A target elastic constant C11 among crystals that contain strontium

This search goes through 15 crystals that contain strontium to find an elastic constant C11 of 114.15 GPa, within 10.00 GPa. One candidate is calculated at a time, using LDA in VASP. The mean nearest-neighbour distance of each candidate is known from earlier calculations:

```
candidate           mean nearest-neighbour distance (Å)
SrHf2PbO6 (Fm-3m)                                  2.20
SrNbSeO2 (P4/mmm)                                  2.30
SrCaTi2O6 (Fm-3m)                                  2.08
SrClF (P4/nmm)                                     2.63
SrZr2PbO6 (Fm-3m)                                  2.22
SrHg (CsCl type)                                   3.34
BaSrTi2O6 (Fm-3m)                                  2.12
Sr2ZrPbO6 (P4/mmm)                                 2.22
SrCdO2 (R-3m)                                      2.40
Sr2TiMnO6 (P4/mmm)                                 2.04
SrCaO2 (R-3m)                                      2.43
Sr2HfTiO6 (P4mm)                                   2.07
SrTe (rock salt)                                   3.27
Sr2NCl (R-3m)                                      2.69
SrMgO2 (R-3m)                                      2.27
```

The search relies on a trend seen in earlier results for crystals that contain strontium. Those with a larger mean nearest-neighbour distance mostly have a lower elastic constant C11.

For a start, SrCaO2 is taken. Its elastic constant C11 is 204.02 GPa. The value lies above the target, so the next candidate needs a larger mean nearest-neighbour distance. SrClF, with 2.63 Å, gives 106.34 GPa. This is the crystal the search was aiming for.